Among 11 crystals of space group P3m1, which one has a volume per atom of 16.08 Å³ to within 0.40 Å³? We calculate the volume per atom with LDA in GPAW, taking one candidate at a time. The table below gives the mean atomic mass of each candidate, which is known beforehand.

| candidate | mean atomic mass (u) |
|---|---|
| Si2GeC | 35.20 |
| MoSiC2 | 37.01 |
| TiTa | 114.41 |
| BaGaGeH | 70.17 |
| Ge3Pb | 106.27 |
| Be2BiI | 88.48 |
| SiGe11 | 68.92 |
| Ga3In2AuSb6 | 113.86 |
| Ga3AsP2 | 57.67 |
| Zn6Te2SeS3 | 68.55 |
| AlGaAsN | 46.41 |

Among crystals of space group P3m1, a higher mean atomic mass mostly goes with a larger volume per atom, as earlier results show. This tells us which candidates to try first. We begin with Ga3AsP2, whose volume per atom comes out at 20.80 Å³. This is too high, so the next candidate should have a lower mean atomic mass. We take Si2GeC, with a mean atomic mass of 35.20 u, and obtain 14.85 Å³. Drawing a straight line through the last two results, we expect the target near a mean atomic mass of 39.85 u. The closest remaining candidate is MoSiC2 (37.01 u), which yields 11.25 Å³. For MoSiC2 the value has moved the wrong way, although the mean atomic mass suggested otherwise. This is a reminder that the mean atomic mass is only a rough guide, and the search continues. We are below the target, so a crystal with a higher mean atomic mass comes next. For AlGaAsN, with 46.41 u, the value is 16.16 Å³. With this value inside the tolerance, the search is complete after four runs, and this crystal is the one sought.